**Ga3AlN4 (P-43m): setting the density by means of the biaxial strain in the (001) plane**

To determine the biaxial strain in the (001) plane at which Ga3AlN4 (P-43m) attains a density of 5.423 g/cm³, within 0.008 g/cm³, a series of PBEsol calculations was carried out in VASP. Calculations are available only at -0.8, 0, +0.8 and +1.6 %, so the search is confined to these settings.

The value obtained at 0 %, the starting point, is 5.446 g/cm³. Because stretching a crystal usually lowers its density, a result that is too high points to the side of the range where +1.6 % lies, and the run at that setting gave 5.372 g/cm³. A linear estimate based on the two most recent runs places the target near +0.50 %, so the next calculation is made at +0.8 %, the closest available setting. It yields 5.407 g/cm³. The search ended without a suitable setting. The target of 5.423 g/cm³ lies between the results for the neighbouring settings 0 % and +0.8 %, but neither comes within the tolerance. The closer of the two is +0.8 %, with 5.407 g/cm³, and a straight line between the two results reaches the target at about +0.47 %.